The question is this. At what pressure does the change in volume per atom of TiSnTe4 (P-3m1) reach -8.141 %, within 0.400 %? We answer it with r2SCAN+rVV10 calculations in VASP. Bear in mind that the runs are limited to 1.5, 3, 4.5 and 6 GPa.

To begin, we take 4.5 GPa. This yields -10.583 %.
The value is below the target. To find out which way to move, we add a run at 3 GPa. This gives -8.006 %.
This meets the target of -8.141 %. We stop here.